### Screening crystals that contain cadmium by volume per atom

This entry searches 16 crystals that contain cadmium for one with a volume per atom of 13.76 Å³, allowing 0.80 Å³. I calculate candidates in turn with MACE-MPA-0, using MACE. The following table gives the known mean atomic mass for every candidate.

| candidate | structure | mean atomic mass (u) |
|---|---|---|
| Zn2Cd2GeSnO8 | Pmm2 | 48 |
| MgCd3Te4 | P3m1 | 109 |
| BaCd2Sb2 | P-3m1 | 121 |
| MgCdAs2O7 | C2 | 36 |
| HfCd | P4/nmm | 145 |
| MgZn2Cd2Se5 | C2/m | 77 |
| Mg2Cd2HgSe5 | P3m1 | 87 |
| ZnCdTeSe | I-4m2 | 96 |
| CdCu2GeO4 | P-3m1 | 47 |
| Zn2CdTe2S | Cm | 88 |
| Ca3Cd8 | Im-3m | 93 |
| Cd6TeSe3S2 | P3m1 | 92 |
| Cd4TeSeS2 | I-4m2 | 90 |
| ZnCdO2 | Cmmm | 52 |
| TaCd2SbAs4 | Pmm2 | 103 |
| CdCu2SiO4 | Ama2 | 41 |

For crystals that contain cadmium, those whose mean atomic mass is higher have mostly had a volume per atom that is larger as well, according to earlier results. That guides which candidate comes next.

Starting with ZnCdTeSe, the volume per atom is 29.93 Å³.

That is too high, so the next candidate should have a lower mean atomic mass: MgCdAs2O7, with 36 u. It gives 13.50 Å³.

So this is the crystal that fits the target of 13.76 Å³. The search ends after two runs.